At which pressure does the Fermi velocity of Ir (fcc) reach 8.177 ×10⁵ m/s, within 0.020 ×10⁵ m/s? We answer this with calculations using r2SCAN in GPAW. Runs can be done at 0, 4, 8 and 12 GPa, and at no other setting.

We start at 8 GPa. The result is 8.302 ×10⁵ m/s. The result is too high, and one point does not give a direction. A second run at 0 GPa gives 8.061 ×10⁵ m/s. A straight line through the last two runs reaches the target at about 3.9 GPa. The nearest available setting is 4 GPa, and it gives 8.183 ×10⁵ m/s. The result meets the target of 8.177 ×10⁵ m/s within the tolerance. The search stops here.